The task is to find, among 14 crystals that contain manganese, a crystal with a formation energy of −2.20 eV/atom, within 0.09 eV/atom. Candidates are calculated one after another with PBEsol in VASP. The mean atomic mass is already known for each candidate and is listed below.

| candidate | structure | mean atomic mass (u) |
|---|---|---|
| VMnC | I-4m2 | 39 |
| TiV3Mn4B4 | Amm2 | 39 |
| MnCoNiGe | F-43m | 61 |
| MnCrF4 | Cmmm | 30 |
| MnFe2CoGe2 | P3m1 | 62 |
| Mn4Pt5 | I4/mmm | 133 |
| Mn2CdPtSb2 | Cm | 110 |
| MnFe3B4 | Pm | 33 |
| MnZnC2O6 | R-3 | 24 |
| MnCoSeC | Pmn2_1 | 51 |
| Mn3WO6 | R-3 | 44 |
| Na4MnSiF12 | R-3m | 22 |
| Mn3Zn5Ag2 | P4/mmm | 71 |
| Ti2MnAl2FeNi2 | P-4m2 | 47 |

Among crystals that contain manganese, a higher mean atomic mass has mostly been found together with a higher formation energy in earlier results. The search makes use of this. We begin with MnCoSeC, which gives 0.06 eV/atom. Too high. We move to a lower mean atomic mass and take Na4MnSiF12, whose mean atomic mass is 22 u. The result is −2.82 eV/atom. A linear estimate from the last two results suggests a mean atomic mass of about 28 u. The closest remaining candidate is MnCrF4, at 30 u, which yields −2.18 eV/atom. This crystal is therefore the one that was sought, and the search ends here.